Finding the biaxial strain in the (0001) plane that gives CrWSe2S2 (P3m1) a chosen maximum zone-centre phonon frequency without LO shift

In this part I wanted to find out at which biaxial strain in the (0001) plane the maximum zone-centre phonon frequency without LO shift of CrWSe2S2 (P3m1) reaches 463 cm⁻¹, within 1 cm⁻¹. To answer this I ran calculations with PET-MAD-S 1.6+D3(BJ) in UPET 0.3.1. Only -3, -2, -1 and 0 % could be used as settings in my runs.

I began with a run at -3 %, which gave 466 cm⁻¹. I began with the extreme setting, but the value it gave was too high. All remaining settings lay on one side of it. With -2 % I obtained 463 cm⁻¹. Since this lies within the tolerance, I took it as the final result and stopped.